The aim here is to find the biaxial strain in the (0001) plane at which the volume per atom of CuSe (P6_3/mmc) reaches 19.24 Å³ within 0.07 Å³, using LDA calculations in VASP 6.6.1. Runs are available at -2.4, -1.2, 0, +1.2 and +2.4 % and at no other settings, which means the setting in question can only be one of these.

A first calculation at 0 % yields 18.86 Å³. It is known that stretching a crystal usually gives it more volume. With the current value too low, this pointed the search toward +2.4 %, and the run there gave 19.58 Å³. Drawing a straight line through the two most recent points puts the target at roughly +1.3 %, and the run at +1.2 %, the nearest available setting, yields 19.22 Å³. Since the value is within the tolerance, the search ends at this run, having used three runs in total.